At which pressure does the lattice parameter a of Mg3ZnO4 (P4/mmm) come to 2.965 Å, within 0.005 Å? I answered this with calculations using PBEsol in the unnamed plane-wave code. Only 0, 5, 10 and 20 GPa can be used as settings.

The first run, at 0 GPa, gives 2.991 Å.

The value so far is too high. Since pressure usually shortens the lattice parameters, I moved to 5 GPa, which gave 2.963 Å. That is close enough to the target of 2.965 Å, and no further runs were needed.